The target was an elastic constant C13 of 54.8 GPa, within 1.0 GPa, among 8 crystals that contain arsenic. Each candidate was calculated separately with PBE+D4 in CP2K.

Values of the formation energy, taken from earlier calculations, were available for all candidates and are listed below.

```
candidate  structure  formation energy (eV/atom)
Al2AsP           R3m                      −0.509
Al2SbAs        P-4m2                      −0.237
Al3SbAs2       I-4m2                      −0.278
In3AsP2        I-4m2                      −0.190
In4SbAsP2      P-4m2                      −0.127
Al3AsP2        I-4m2                      −0.548
AlBBiAs         P3m1                       0.229
Al2SbAs         P3m1                      −0.220
```

Among crystals that contain arsenic, a higher formation energy had mostly gone with a lower elastic constant C13 in earlier results, and the candidates were chosen accordingly.

The search started with Al2SbAs (P3m1), for which the result was 28.9 GPa.

The result fell short of the target, and Al3AsP2, whose formation energy was −0.548 eV/atom, was chosen for its lower formation energy. It gave 62.4 GPa.

From the last two results, a straight line gave a formation energy of roughly −0.474 eV/atom for the target. Al2AsP, with −0.509 eV/atom, was nearest among those left and gave 40.7 GPa.

After three runs, the search was closed with no crystal found. The guiding rule and the earlier results placed the formation energy of the wanted crystal between −0.548 eV/atom and −0.509 eV/atom. No candidate left to try lay in this interval. The nearest value obtained was 62.4 GPa, for Al3AsP2.